## Finding the biaxial strain in the (001) plane that gives KLaSn2O6 (I-42m) a chosen mean nearest-neighbour distance

For KLaSn2O6 (I-42m), the mean nearest-neighbour distance should reach 2.1740 Å, within 0.0009 Å. The task is to find the biaxial strain in the (001) plane at which this happens. Each run is a MACE-MPA-0 calculation in MACE. Results can be computed for -2.25, -1.5, -0.75 and 0 %, but not for any other setting.

I started at 0 %. This gives 2.1866 Å.

So far the result is too high. Since stretching a crystal usually moves its atoms apart, the next setting should be −1.5 %. The run with −1.5 % gives 2.1745 Å.

The result matches 2.1740 Å within the tolerance. So the search stops after two runs.